**Picking one of the sheets that contain selenium by its electron affinity**

Among 10 sheets that contain selenium, we looked for one with an electron affinity of 5.02 eV, within 0.05 eV. The electron affinity was calculated with r2SCAN+rVV10 in the unnamed code, candidate by candidate.

Each candidate had a band gap from previous calculations. These values are listed below.

| candidate | form | band gap (eV) |
|---|---|---|
| Mo3Se2S4 | single layer | 1.71 |
| HfSe2 | 3 layers | 0.85 |
| In2SeS | single layer | 2.18 |
| AgBiP2Se6 | 2 layers | 1.78 |
| PbSeO3 | 3 layers | 3.54 |
| MoSe2 | 4 layers | 1.11 |
| WMoSe4 | single layer | 1.61 |
| MoSeS | 2 layers | 1.23 |
| BiSb5Te6Se3 | single layer | 0.86 |
| VCrP2Se8 | 2 layers | 0.33 |

Earlier results for sheets that contain selenium showed a pattern. Those with a larger band gap mostly had a smaller electron affinity. This guided the choice. A first calculation on In2SeS gave an electron affinity of 4.26 eV. This was too low. We picked MoSeS, with a smaller band gap of 1.23 eV. The result was 4.29 eV. Too low. The next candidate needed a smaller band gap. VCrP2Se8 had 0.33 eV and gave 5.01 eV. This was the one. It met the target of 5.02 eV, and the search ended after three runs.